At which pressure does the band gap of Ba2HfTiO6 (P4/mmm) reach 2.350 eV, within 0.009 eV? We answer this with PBE calculations in GPAW. The choice is restricted to the settings 0, 3, 6, 9 and 12 GPa, since runs are possible at these values only.

A first calculation at 0 GPa yields 2.283 eV. With the first run already at an end of the range and its value too low, there was just one direction left to go. Moving that way to 3 GPa gave 2.331 eV. We are heading in the right direction but are not there yet. A run at 6 GPa, further along, gives 2.375 eV. This search finds no suitable setting. The closest result is 2.331 eV, from 3 GPa, and it belongs to the neighbouring pair 3 GPa and 6 GPa, whose results lie on either side of the target of 2.350 eV without either being within the tolerance. A straight line between them reaches the target at roughly 4.3 GPa.